For TaGe2 (P6_222), the task is to tune the biaxial strain in the (0001) plane until the mean nearest-neighbour distance is 2.6683 Å to within 0.0010 Å. The calculations were done with CHGNet 0.3.0 in the chgnet package. The calculations can only be done at 0, +0.75, +1.5 and +2.25 %. Any answer has to come from that set.

The first setting tried is +0.75 %, which gives 2.6745 Å. That's too high, and from one run there's no telling which way to go, so the second run is at 0 %. It gives 2.6839 Å.

From the last two runs, a linear estimate gives about +1.24 %. The next run is at +1.5 %, the closest setting available, and it gives 2.6683 Å. Good enough, as it's inside the tolerance, and the search ends there.